This section describes a search among 9 crystals that contain phosphorus for an electronic permittivity of 2.0, allowing 0.3. Candidates are calculated one at a time with PBEsol in VASP 6.6.1.

Earlier calculations provide the minimum direct gap of every candidate. These values are collected in the following table.

| candidate | minimum direct gap (eV) |
|---|---|
| Al2InAsP2 (I-4m2) | 1.677 |
| AlPS4 (I-4) | 2.494 |
| AlGa4AsP4 (Imm2) | 1.363 |
| RbPF6 (R-3) | 7.243 |
| MgBe2P2 (P-3m1) | 2.671 |
| ZrCoP (half-Heusler) | 2.012 |
| Al5GaP6 (Pmm2) | 1.433 |
| B6P (R-3m) | 2.422 |
| CsPH2O4 (P2_1) | 5.417 |

Earlier results for crystals that contain phosphorus show that those with a larger minimum direct gap mostly have a lower electronic permittivity. We use this to guide the choice among the candidates.

We begin with AlGa4AsP4, whose electronic permittivity comes out at 10.6. Since the value is too high, we choose CsPH2O4, which has a larger minimum direct gap of 5.417 eV. The calculation yields 2.4. The result lies above the target, and we therefore turn to a crystal with a larger minimum direct gap: RbPF6, whose minimum direct gap is 7.243 eV. It gives 1.9. Since the result falls within the tolerance, the search ends with this crystal.